A crystal with a chosen band gap among crystals that contain caesium

Using PBEsol+D3(BJ) in SIESTA, we calculate the band gap of 9 crystals that contain caesium one after another until one reaches 4.461 eV within 0.060 eV. We use crystal structures that were previously relaxed with PBE.

The table collects the mean atomic mass of the candidates, which we know before starting.

| candidate | mean atomic mass (u) |
|---|---|
| CsCuH4SO5 (Cm) | 26.05 |
| CsLiH4SO5 (Cm) | 21.33 |
| CsGaBrF2 (Imm2) | 64.11 |
| CsKH4SO5 (Cm) | 24.01 |
| CsInBrF2 (Imm2) | 73.13 |
| CsTlBrF2 (Imm2) | 91.04 |
| Cs2SnPbI6 (P4/mmm) | 135.31 |
| CsAgH4SO5 (Cm) | 29.74 |
| CsAlBrF2 (Imm2) | 55.56 |

For crystals that contain caesium, earlier results link a higher mean atomic mass to a smaller band gap in most cases, which directs the search.

The search begins with CsTlBrF2, which yields 2.276 eV.

This is too low, so we turn to a crystal with a lower mean atomic mass: CsLiH4SO5, with 21.33 u, gives 4.432 eV.

With this result, the search finds the crystal that matches the target of 4.461 eV.